Selection from crystals that contain cerium by degree of spin polarisation near the Fermi level

The degree of spin polarisation near the Fermi level is to be calculated, candidate by candidate, for 10 crystals that contain cerium until one matches 68 % within 2 %. All runs use LDA in GPAW 26.7.0. The crystal structures were relaxed beforehand with PBEsol.

The following table gives the known mean atomic mass of every candidate.

| candidate | structure | mean atomic mass (u) |
|---|---|---|
| CeFeRu | Imma | 99 |
| CeCoRu | Imma | 100 |
| CePt | Cmcm | 168 |
| CeAu2Si2 | I4/mmm | 118 |
| CeCdPd | P-62m | 120 |
| Rb3CeF6 | Fm-3m | 51 |
| CeAl2Ni | Cmcm | 63 |
| CeHgPd | P-62m | 149 |
| Ce2CuO4 | I4/mmm | 58 |
| CeTl3F6 | Fm-3m | 87 |

For crystals that contain cerium, a lower degree of spin polarisation near the Fermi level has mostly been found together with a higher mean atomic mass, and the selection relies on this. We start with Rb3CeF6, which gives 96 %. This is too high, so a crystal with a higher mean atomic mass follows: CeCoRu, with 100 u. It gives 27 %. The last two results, joined by a straight line, point to a mean atomic mass of roughly 71 u. CeAl2Ni, with 63 u, is nearest among those left and returns 59 %. From a straight line through the latest two points, the target corresponds to a mean atomic mass of about 53 u. We calculate Ce2CuO4 (58 u), the closest match, and obtain 69 %. This is the crystal sought, and the search ends after four runs.